The task is to pick out, from 13 crystals of three elements, a crystal whose effective hole mass is 0.252 mₑ within 0.060 mₑ. Candidates are run one after another with rVV10 in the unnamed plane-wave code. Band gap for each candidate, from earlier calculations:

| candidate | band gap (eV) |
|---|---|
| Ge4SeS3 (R3m) | 0.521 |
| InBiS3 (R3m) | 0.963 |
| WMo3O12 (Pm) | 1.444 |
| Mo2SeS3 (Pm) | 0.786 |
| CaCl2O4 (Ccce) | 2.233 |
| B6P5N (P-62m) | 0.435 |
| WMo3S8 (Imm2) | 0.842 |
| Sn2SeS (Amm2) | 0.454 |
| ZnGe2H6 (P2_1/c) | 2.346 |
| Sc2Ge2S5 (P-3m1) | 1.079 |
| WMo3S8 (P-6m2) | 0.819 |
| Ga2Se3S2 (Cm) | 0.867 |
| SrPb3O4 (I4mm) | 1.637 |

Within crystals of three elements, earlier results suggest that a larger band gap mostly means a larger effective hole mass. Candidates picked with that in mind.

The first crystal calculated is Ge4SeS3, giving 0.408 mₑ.

Result above target. Next candidate B6P5N, whose band gap of 0.435 eV is smaller. It gives 0.221 mₑ.

This crystal meets the target of 0.252 mₑ. Search ended after two runs.